**Finding the share of Ge replaced by Si at which TiVGe2 (Pmm2) reaches a target lattice parameter b**

Target: a lattice parameter b of 4.072 Å for TiVGe2 (Pmm2), within 0.002 Å. Setting to vary: share of Ge replaced by Si. Each value is calculated with PBEsol in VASP. Runs are possible only at 0, 25, 50, 75 and 100 %.

The first run is at 100 %. It gives 4.039 Å. As the first run was made at an end of the range and fell short, there is just one direction left to explore. Trying 75 % gives 4.049 Å. The linear estimate from the last two runs is about 18 %. We take 25 %, the closest available setting. The result is 4.072 Å. The result lies within the tolerance, so the search is over.